We want the share of B replaced by Ga that brings the maximum gap near the Fermi level of BN (P6_3/mmc) to 5.601 eV. A deviation of up to 0.100 eV is accepted. The runs use HSE06, in VASP 6.6.1. Before these calculations, each crystal structure had been relaxed with r2SCAN+rVV10. We can only run the calculations at 0, 3.12, 5.56 and 12.5 %.

The first run is at 3.12 %. It gives 5.129 eV. That is too low. One run cannot show which way to go, so we try a second setting, at 12.5 %. It gives 3.598 eV.

Fit a straight line to the last two points. It meets the target at about 0.2 %. So the next run is at 0 %, the nearest setting, and gives 5.534 eV. This is within the tolerance, so the search ends.

All of these runs are collected in the following table. They appear in the order they were carried out.

| share replaced (%) | max. gap near the Fermi level (eV) |
|---|---|
| 3.12 | 5.129 |
| 12.5 | 3.598 |
| 0 | 5.534 |